For CoSbO4 (I-4m2), the density should reach 5.690 g/cm³, within 0.010 g/cm³. The task is to find the biaxial strain in the (100) plane at which this happens. Each run is a PBE calculation in VASP. Results can be computed for -1.6, -0.8, 0, +0.8 and +1.6 %, but not for any other setting.

At +0.8 %, the first run gives 5.594 g/cm³. So far the result is too low. Since stretching a crystal usually lowers its density, the next setting should be -0.8 %. The run with -0.8 % gives 5.735 g/cm³. I drew a straight line through the last two results. It meets the target at about -0.29 %. The nearest setting is 0 %, which gives 5.664 g/cm³. The settings -0.8 % and 0 % are neighbours. The target of 5.690 g/cm³ lies between their results. Neither result is within the tolerance. The closest one is 0 %, with 5.664 g/cm³. A straight line between the two results reaches the target at about -0.29 %.

The table below lists all runs described above, in the order they were made.

| strain (%) | density (g/cm³) |
|---|---|
| 0.8 | 5.594 |
| -0.8 | 5.735 |
| 0 | 5.664 |